**Picking one of the crystals that contain cobalt by its density**

The question: which of 13 crystals that contain cobalt has a density of 5.1 g/cm³, within 0.2 g/cm³? The density is calculated with PET-OMAD-S in UPET 0.3.1, one candidate at a time. The mean atomic mass is available for all candidates:

```
candidate	structure	mean atomic mass (u)
VCoSi	half-Heusler	46.0
Co3Pd2PtO6	C2/m	56.7
CoPdO2	R-3m	49.3
NbCo2Rh	P4/mmm	78.4
CoNiGe2	Pmn2_1	65.7
Co3PdPt2O6	C2/m	64.1
In3Co	P4_2/mnm	100.8
CoMoSi	Amm2	61.0
Co3NiSi8	R-3m	38.3
TiCoSb	half-Heusler	76.2
CoPdSi4	P4/mmm	46.3
NaCoO2	R-3m	28.5
CoAgO2	P6_3/mmc	49.7
```

The trend holds within crystals that contain cobalt. Earlier results link a higher mean atomic mass to a higher density in most cases. So the mean atomic mass guides the choice. Starting with CoPdO2, we obtain 8.1 g/cm³. The result is too high. Co3NiSi8 has a lower mean atomic mass, namely 38.3 u. It comes out at 5.1 g/cm³. This is the crystal we were looking for. Its result matches the target, 5.1 g/cm³.